## Tuning the band gap of RbYTeO (Pmm2) by biaxial strain in the (001) plane

The target is a band gap of 0.251 eV for RbYTeO (Pmm2), with a tolerance of 0.009 eV. We vary the biaxial strain in the (001) plane and compute each setting with LAK in VASP 6.6.1. A relaxation with PBEsol precedes these calculations and fixes the structures. The setup permits runs at -2.25, -1.5, -0.75 and 0 %. No intermediate or further settings enter the calculation.

We begin with a run at 0 %. It gives 0.359 eV. With the first setting at the edge of the range and its value too high, the search has only one direction to go. It proceeds to −0.75 %, which gives 0.310 eV. The last two runs define a line that meets the target at roughly −1.65 %. We take the nearest setting, −1.5 %, and get 0.250 eV. With this result inside the tolerance around the target of 0.251 eV, the search concludes after three runs.